What isotropic strain gives PbO (P4/nmm) a band gap of 0.46 eV, within 0.03 eV? PBEsol calculations in the unnamed plane-wave code provide the answer. The choice is limited to -3, -2.4, -1.2, -0.6 and 0 %, since runs are possible only there.

A first run at 0 % yields 0.90 eV. At the first setting, which lies at one end of those available, the value is too high. It follows that the next candidate is -1.2 %. This run gives 0.70 eV. A straight line through the last two runs reaches the target at about -2.64 %. The nearest available setting, -2.4 %, gives 0.47 eV. That is close enough to 0.46 eV. The search needed three runs in all.

The following table gives every run in the sequence in which it was carried out.

| strain (%) | band gap (eV) |
|---|---|
| 0 | 0.90 |
| -1.2 | 0.70 |
| -2.4 | 0.47 |